Which of 9 crystals of space group R-3m that contain bismuth has a density of states near the Fermi level of 0.26 states/eV per atom, within 0.01 states/eV per atom, is examined here with PBE in FLEUR, the density of states near the Fermi level being calculated for one candidate at a time. Prior to these calculations, the structures were relaxed with PBEsol.

The mean atomic mass is already known for each candidate and is listed in the following table.

| candidate | mean atomic mass (u) |
|---|---|
| Bi2TeSe | 156.13 |
| Bi3Sb2Te5 | 150.85 |
| Ag2Bi | 141.57 |
| CuBi | 136.26 |
| MgZrBi2 | 133.37 |
| TaBiTe4 | 150.05 |
| CaZrPd4Bi2 | 121.87 |
| AlInBi2 | 139.94 |
| SrZrBi2 | 149.20 |

Earlier results indicate that, within crystals of space group R-3m that contain bismuth, the density of states near the Fermi level mostly rises with the mean atomic mass: those with a higher mean atomic mass have a higher density of states near the Fermi level. The search was directed on this basis.

For TaBiTe4, the first crystal calculated, the density of states near the Fermi level comes out as 0.66 states/eV per atom. This result is too high, so a crystal with a lower mean atomic mass is taken next: CaZrPd4Bi2, with a mean atomic mass of 121.87 u. It gives 0.25 states/eV per atom. This crystal meets the target within the tolerance and is thus the one being looked for.